**Searching over the pressure for a wanted minimum direct gap of ZrHfO4 (Cmmm)**

For ZrHfO4 (Cmmm), we want to find the pressure at which the minimum direct gap comes to 3.665 eV, within 0.009 eV. We answer this with calculations using PBEsol in Quantum ESPRESSO 7.5. The settings available to us are limited to 0, 4, 8 and 12 GPa, so the search has to stay within these values.

Our first calculation is at 8 GPa, and the result is 3.787 eV. This is too high. From one run alone we cannot tell which way to move, so a second run is made at 0 GPa. It gives 3.661 eV. That result lies within the tolerance, and we can stop here. The search took two runs.